This record addresses the following question: at which biaxial strain in the (0001) plane does the strain normal to the plane of NaBiS2 (R-3m) reach 1.4 %, within 0.1 %? The answer is determined by calculations with PET-MAD-S 1.6 in UPET. Results exist for the settings -1.6, -0.8, +0.8 and +1.6 % only. Intermediate settings were not computed.

The first run, at −0.8 %, gives 0.7 %. As a crystal that is stretched in a plane usually gets thinner across it, and the value obtained so far was too low, the search continued with −1.6 %. The result was 1.3 %. This is within the tolerance, and the search ends here.